I look among 10 crystals of space group P4/mmm that contain tungsten for one with an elastic constant C33 of 313.78 GPa, to within 20.00 GPa. Each candidate is calculated in turn with MACE-MPA-0 in MACE 0.3.16.

Earlier calculations give the following formation energy for the candidates:

```
candidate  formation energy (eV/atom)
NbWGe4                        -0.1165
TaWC2                         -0.1986
VWGe4                         -0.0414
Al5CoW2                       -0.0964
Co2AgW                         0.4697
TaWGe4                        -0.0633
TiCu2W                         0.1462
HfWC2                         -0.4158
TaAl5CuW                      -0.1614
Zr2TaAlW4                      0.1906
```

Among crystals of space group P4/mmm that contain tungsten, a higher formation energy has mostly gone with a lower elastic constant C33 in earlier results, so I let the formation energy guide my choice.

I start with VWGe4: 277.21 GPa. Too low, so next a crystal with a lower formation energy: Al5CoW2, at -0.0964 eV/atom. It gives 320.68 GPa. This is the crystal I was looking for, and the search ends after two runs.